### Which strain along [0001] under uniaxial stress gives TaNbN (P3m1) the Fermi velocity we want

Take TaNbN (P3m1). Which strain along [0001] under uniaxial stress gives it a Fermi velocity of 6.30 ×10⁵ m/s, to within 0.01 ×10⁵ m/s? We'll find out by running RPBE in GPAW. One thing to know: the crystal structures came from an earlier relaxation with PBEsol. Runs are possible at -1, -0.5, 0, +0.5 and +1 %. That's the full list.

First run: 0 %. Result: 6.43 ×10⁵ m/s. That's too high. One run doesn't tell us which way to go. So we try +0.5 % next. It gives 6.37 ×10⁵ m/s. The straight line through the last two results reaches the target near +1.08 %. So next is +1 %, the closest we have. That gives 6.30 ×10⁵ m/s. This one is within the tolerance. So we are finished. It took three runs.